## Adjustment of biaxial strain in the (001) plane to reach the required volume per atom of Al5CuWMo (P4/mmm)

For Al5CuWMo (P4/mmm), the biaxial strain in the (001) plane is varied until the volume per atom equals 14.979 Å³ within 0.040 Å³. Each run is a PBE calculation in VASP 6.6.1. Runs are available only at the following settings: -1.6, -0.8, 0, +0.8 and +1.6 %.

Run 1 at 0 %: 14.795 Å³. Stretching a crystal usually gives it more volume. With the value too low, this points to +1.6 % as the next setting. Result: 15.165 Å³.

Drawing a straight line through the last two points puts the target near +0.80 %. The run at +0.8 %, the closest available setting, gives 14.981 Å³. The result meets the target of 14.979 Å³ within tolerance. The search ends after three runs.